At what biaxial strain in the (0001) plane does the volume per atom of Ta4RuS8 (P-3m1) reach 17.975 Å³, within 0.080 Å³? Calculations with PBE+D3(BJ) in GPAW are used to answer this. Calculations are available only at -1.5, 0, +1.5 and +3 %.

At +3 %, the first run yields 18.133 Å³. Given that stretching a crystal usually gives it more volume and that the present value is too high, the next run uses +1.5 %. Its result is 17.737 Å³. Between the adjacent settings +1.5 % and +3 % the result crosses 17.975 Å³, but neither run is within the tolerance. Of the two, +3 % comes closest with 18.133 Å³. Interpolating linearly, the target would be reached near +2.4 %.